This search targets a lattice parameter a of 6.038 Å (within 0.030 Å) for PbS (rock salt) by varying the share of S replaced by Te. All runs use PBEsol in VASP 6.6.1. Only the settings 0, 25, 50, 75 and 100 % could be computed, so the answer has to be chosen from among them.

A first calculation at 0 % results in 5.908 Å. I began at an extreme of the setting range and obtained a value below the target. That left settings on one side only, and I continued with 50 %, which yielded 6.201 Å. The last two runs, joined by a straight line, put the target at roughly 22 %. At 25 %, the nearest available setting, I find 6.057 Å. The result agrees with 6.038 Å within the tolerance, which concluded the search. In total I made three runs.